At what biaxial strain in the (0001) plane does WMoS4 (P-6m2) reach a minimum direct gap of 1.740 eV, within 0.030 eV? I worked it out with PBE+D3(BJ) calculations in VASP. Runs are only possible at -3, -1.5, 0, +1.5 and +3 %, so I'll stick to those.

At 0 % the first calculation gives 1.549 eV. That falls short of the target. With only one run the direction is unknown, so I checked +3 %, which gives 1.236 eV. From a linear estimate on the last two runs, the target should be at about −1.8 %. I went with −1.5 %, the nearest option, and it gives 1.732 eV. That falls inside the tolerance, and the search took three runs in total.